What pressure puts the mean nearest-neighbour distance of In6Se7 (P2_1/m) at 2.707 Å? Within 0.001 Å is good enough. We try settings one by one with PET-MAD-S 1.6 in UPET 0.3.1. We can't pick any setting we like. We can run at 0, 1, 2 and 3 GPa, and only there.

First run: 1 GPa. Result: 2.714 Å. Our value is too high. Because pressure usually brings the atoms closer together, the next step is 2 GPa. It gives 2.707 Å. That is close enough to 2.707 Å. The search is done after two runs.